Which of 10 sheets that contain selenium has an interlayer binding energy of 0.390 J/m², within 0.009 J/m²? To answer this, the interlayer binding energy was calculated one candidate at a time using PBE+D3(BJ) in GPAW. For each of the candidates, the layer spacing had already been calculated previously, and the values are listed below.

```
candidate                        form  layer spacing (Å)
Bi2TeSe2         parallel, Se over Se            10.8142
WTeSe         turned 180°, Te over Se             7.2667
Y2Te2Se       turned 180°, Te over Te            10.6627
In2SeS            parallel, S over Se             8.9495
InSe          turned 180°, Se over Se             9.0859
BiAsTeSe2        parallel, Te over Bi             9.7839
Ga2SeS           parallel, Se over Ga             7.8539
ZrTeSe        turned 180°, Se over Se             6.5111
PtSe2         turned 180°, Se over Se             6.2397
VTeSe      parallel, Se over a hollow             6.4202
```

For sheets that contain selenium, earlier results indicate that a larger layer spacing usually goes together with a lower interlayer binding energy. This helped in deciding which candidate to try. The search begins with ZrTeSe, for which the calculation gives 0.413 J/m². This is too high, so the next candidate should have a larger layer spacing: WTeSe, with a layer spacing of 7.2667 Å, which gives 0.392 J/m². This is close enough to the target of 0.390 J/m², so this crystal is the one that was sought, found after two runs.